Finding a crystal with a set elastic constant C11 among crystals that contain tin

Which of 13 crystals that contain tin has an elastic constant C11 of 225 GPa, to within 9 GPa? We calculate the elastic constant C11 with PBEsol in GPAW 26.7.0, one candidate at a time. For each candidate, the table lists the mean nearest-neighbour distance from earlier calculations.

```json
[
  {"candidate": "Si5Sn", "structure": "I-4m2", "mean nearest-neighbour distance (Å)": 2.405},
  {"candidate": "MgHfZnSnO6", "structure": "R3", "mean nearest-neighbour distance (Å)": 2.020},
  {"candidate": "Mg3Sn2S2", "structure": "R-3m", "mean nearest-neighbour distance (Å)": 2.634},
  {"candidate": "LiCdPtSn", "structure": "F-43m", "mean nearest-neighbour distance (Å)": 2.815},
  {"candidate": "MgZnSn", "structure": "half-Heusler", "mean nearest-neighbour distance (Å)": 2.749},
  {"candidate": "Sn5C3", "structure": "P-43m", "mean nearest-neighbour distance (Å)": 2.317},
  {"candidate": "HfNiSn", "structure": "half-Heusler", "mean nearest-neighbour distance (Å)": 2.615},
  {"candidate": "KLaSn2O6", "structure": "P4/mmm", "mean nearest-neighbour distance (Å)": 2.180},
  {"candidate": "ZrPtSn", "structure": "half-Heusler", "mean nearest-neighbour distance (Å)": 2.741},
  {"candidate": "CdSnO2", "structure": "I4mm", "mean nearest-neighbour distance (Å)": 2.158},
  {"candidate": "LiInSn", "structure": "half-Heusler", "mean nearest-neighbour distance (Å)": 2.887},
  {"candidate": "GeSn2Te2S", "structure": "P3m1", "mean nearest-neighbour distance (Å)": 2.880},
  {"candidate": "Si3Sn5", "structure": "P-43m", "mean nearest-neighbour distance (Å)": 2.635}
]
```

We let earlier results for crystals that contain tin guide the choice. In those, a larger mean nearest-neighbour distance mostly came with a lower elastic constant C11.

1. Our first candidate, HfNiSn, has an elastic constant C11 of 266 GPa.
2. This is too high, so we turn to a crystal with a larger mean nearest-neighbour distance: ZrPtSn, whose mean nearest-neighbour distance is 2.741 Å. It gives 227 GPa.

This value is within the tolerance, so this crystal is the one we wanted.